## The lattice parameter a of Ti2MoN3 (I4/mmm) as a function of pressure

At which pressure does Ti2MoN3 (I4/mmm) have a lattice parameter a of 2.962 Å, within 0.002 Å? Calculations with PBEsol in VASP 6.6.1 provide the answer. We cannot choose the setting freely, because runs are possible only at 0, 4, 8, 12 and 16 GPa.

At 4 GPa, the starting point, the result is 2.983 Å. As pressure usually shortens the lattice parameters, and the present value is too high, the search moves towards 8 GPa. With this setting we obtain 2.972 Å.

A linear estimate based on the last two runs places the target at roughly 11.6 GPa. At 12 GPa, the closest setting we can use, the result is 2.961 Å. Since this lies within the tolerance, no further runs are needed. In total the search took three runs.

All of the runs discussed so far are collected in the following table in the order they were carried out.

```
pressure (GPa)  a (Å)
4               2.983
8               2.972
12              2.961
```